## Tuning the lattice parameter c of HfTeSe (C2/m) by pressure

The question is at which pressure the lattice parameter c of HfTeSe (C2/m) reaches 6.657 Å, within 0.010 Å. Calculations with rVV10 in the unnamed code answer it. Runs are available only at 0, 2, 4 and 6 GPa.

The first run, at 0 GPa, gives 6.751 Å. The last result was too high. The next setting was chosen on the side indicated by a known effect. That effect is that pressure usually shortens the lattice parameters. With 4 GPa, the value is 6.586 Å. From a straight line through the last two runs, the target lies at about 2.3 GPa. At 2 GPa, the nearest setting, the result is 6.663 Å. This meets the target. At 2 GPa, the value is 6.663 Å.